## Search among yttrium-doped crystals for a target change in volume per atom

The aim is to find, among 12 yttrium-doped crystals, one with a change in volume per atom of 1.266 %, within 0.100 %. Candidates are calculated one at a time with PET-OMat-S in UPET 0.3.1.

Each candidate's distance to the site's neighbours, known from earlier calculations, is given in the following table.

```
candidate  crystal structure                                                              defect  mean distance to neighbours (Å)
ZrTiO4                  P2/c                                           Y-doped, cell of 24 atoms                           2.3621
CaSi2                   R-3m                                           Y-doped, cell of 36 atoms                           3.0578
Zr3HfC4                 Cmmm  Y-doped, −2.4% biaxial strain in the (110) plane, cell of 32 atoms                           2.3863
La2Au5Pd5              P-3m1                                           Y-doped, cell of 36 atoms                           3.4686
ZnSnP2                 I-42d                                           Y-doped, cell of 32 atoms                           2.6722
La2TaNbO8                 P2                                           Y-doped, cell of 24 atoms                           2.4381
Zr3HfO8                P-4m2                                           Y-doped, cell of 48 atoms                           2.2381
CaSO4                   Cmcm                                           Y-doped, cell of 48 atoms                           2.4126
SrAl4                 I4/mmm                                           Y-doped, cell of 25 atoms                           3.4566
ScHf3               P6_3/mmc                                           Y-doped, cell of 24 atoms                           3.2213
ZrSe2                 Pca2_1                                           Y-doped, cell of 24 atoms                           2.8948
BaPt2S3             P4_12_12                                           Y-doped, cell of 24 atoms                           3.4337
```

Guiding the choice here is a trend from earlier results for yttrium-doped crystals, in which a larger distance to the site's neighbours mostly comes with a smaller change in volume per atom. For the first candidate, Y-doped SrAl4, the result is -1.989 %. Too low. Next comes Y-doped La2TaNbO8, whose distance to the site's neighbours is smaller at 2.4381 Å, and it gives -2.566 %. With Y-doped La2TaNbO8, the result moved away from the target, against expectation from distance to the site's neighbours. Other factors play a part, and the search goes on. Since the result is too low, Y-doped Zr3HfO8 is chosen for its smaller distance to the site's neighbours (2.2381 Å). It gives 1.220 %. This is within the tolerance of the target, so this crystal is the one sought.